Matching a wanted minimum direct gap among crystals of three elements

Among 12 crystals of three elements, we look for one with a minimum direct gap of 3.6 eV, within 0.2 eV. The minimum direct gap is calculated with PBEsol in GPAW for one candidate after another. The formation energy of each candidate is known from earlier calculations and is listed below.

```
candidate         formation energy (eV/atom)
Si5GeC6 (P31m)                         −0.14
TaSbO4 (Cmmm)                          −2.07
MgZnTe2 (Cm)                           −0.59
Y2CdSe4 (spinel)                       −1.51
YAlO3 (Pnma)                           −3.42
Si2SnO6 (C2)                           −2.30
KScF4 (I-4m2)                          −3.45
NaSbTe2 (P3m1)                         −0.27
TiSnBr6 (Fm-3m)                        −1.05
Ge3CO8 (Cmmm)                          −1.05
NaTaN2 (R-3m)                          −0.99
Cs5RbF6 (P-3m1)                        −2.65
```

We let earlier results for crystals of three elements guide the choice. In those, a higher formation energy mostly came with a smaller minimum direct gap. First we calculate Ge3CO8 and find 0.7 eV. Too low, then, and so the next candidate should have a lower formation energy. We take Cs5RbF6 (−2.65 eV/atom) and find 5.7 eV. A linear estimate from the last two results points to a formation energy of about −1.98 eV/atom. Of those left, TaSbO4 is nearest at −2.07 eV/atom. It gives 0.8 eV. By a straight-line estimate, we want a formation energy of about −2.40 eV/atom. The remaining candidate closest to this is Si2SnO6, at −2.30 eV/atom, and it gives 3.5 eV. This is the crystal we were looking for, and the search ends here after four runs.